### Matching a target maximum zone-centre phonon frequency without LO shift within a set of crystals with the cubic perovskite structure

In this protocol the maximum zone-centre phonon frequency without LO shift of 12 crystals with the cubic perovskite structure is calculated one crystal after the other with SevenNet-0 in SevenNet until one of them reaches 130.95 cm⁻¹ within 10.00 cm⁻¹.

For each candidate, the bulk modulus is already known from previous calculations, as the table shows.

| candidate | bulk modulus (GPa) |
|---|---|
| KCdF3 | 53.4 |
| CaNbO3 | 178.6 |
| BaPbO3 | 97.5 |
| HfSnO3 | 170.9 |
| TaHgO3 | 175.0 |
| RbCdBr3 | 26.1 |
| CsCdF3 | 53.7 |
| LiCdF3 | 58.0 |
| PbTiO3 | 170.0 |
| BaInH3 | 31.6 |
| SrPbO3 | 102.6 |
| RbCdF3 | 54.0 |

In earlier results for crystals with the cubic perovskite structure, those with a higher bulk modulus have mostly shown a higher maximum zone-centre phonon frequency without LO shift too, and the selection of candidates relies on this.

The first candidate is BaInH3, for which the maximum zone-centre phonon frequency without LO shift comes out as 389.51 cm⁻¹.

To bring the value down toward the target, a crystal with a lower bulk modulus is chosen next: RbCdBr3, at 26.1 GPa, which gives 135.41 cm⁻¹.

That agrees with the target of 130.95 cm⁻¹ closely enough, so this is the crystal in question, and the search stops.